The aim is to find, among 10 crystals of space group Cm, a crystal whose transverse speed of sound is within 0.080 km/s of 4.020 km/s. Each candidate is calculated in turn with SevenNet-0 in SevenNet 0.13.0. Known values of mean atomic mass for the candidates are given below.

<table>
<tr><th>candidate</th><th>mean atomic mass (u)</th></tr>
<tr><td>MgZnCdO3</td><td>41.7</td></tr>
<tr><td>Sc2Al3InCd3O12</td><td>38.8</td></tr>
<tr><td>Ge11C</td><td>67.6</td></tr>
<tr><td>YScAlInN4</td><td>41.5</td></tr>
<tr><td>Al6Ga2SbP7</td><td>40.0</td></tr>
<tr><td>Ga3InSb2P2</td><td>78.7</td></tr>
<tr><td>Sc2TiSiO7</td><td>25.3</td></tr>
<tr><td>Mg3ScAl3In2O12</td><td>29.5</td></tr>
<tr><td>Hf2TiVO8</td><td>48.6</td></tr>
<tr><td>TaNb2Al7Cu2</td><td>56.9</td></tr>
</table>

Earlier results for crystals of space group Cm show that those with a higher mean atomic mass mostly have a lower transverse speed of sound, which guides the choice. We start with Ga3InSb2P2, whose transverse speed of sound comes out as 1.928 km/s. The value falls short of the target, so Sc2Al3InCd3O12, with a lower mean atomic mass of 38.8 u, comes next and gives 2.665 km/s. Being too low, the result calls for a lower mean atomic mass. Sc2TiSiO7, with 25.3 u, gives 4.021 km/s. The search therefore ends here, with this crystal as the one sought.